At which biaxial strain in the (100) plane does the volume per atom of Ba2LaRuO6 (P-1) reach 15.57 Å³, within 0.02 Å³? Calculations with r2SCAN+rVV10 in the unnamed plane-wave code answer this. The possible settings are -0.5, 0, +0.5 and +1 %, and no others.

A first calculation at 0 % yields 15.52 Å³.

With the value too low and given that stretching a crystal usually gives it more volume, the search continues at +0.5 %: 15.60 Å³. Between the neighbouring settings 0 % and +0.5 % the result passes 15.57 Å³, but neither lies within tolerance. The best available is +0.5 %, giving 15.60 Å³. A linear estimate places the target at about +0.31 %.